# Tuning the maximum zone-centre phonon frequency without LO shift of Mn3RhN (Pm-3m) by pressure

Goal: find the pressure at which the maximum zone-centre phonon frequency without LO shift of Mn3RhN (Pm-3m) equals 667.9 cm⁻¹ to within 2.0 cm⁻¹. Method: LDA calculations in Quantum ESPRESSO. For this question, the set of allowed settings is fixed: 0, 3, 6 and 12 GPa.

Starting at 3 GPa, the calculation gives 633.0 cm⁻¹. Too low. A single run does not say which way to change the setting, so the next run is at 6 GPa. It gives 645.4 cm⁻¹. A straight line through the last two runs reaches the target at about 11.4 GPa. The nearest available setting is 12 GPa, and it gives 669.0 cm⁻¹. No further runs are needed, because this value is within the tolerance. In total, the search took three runs.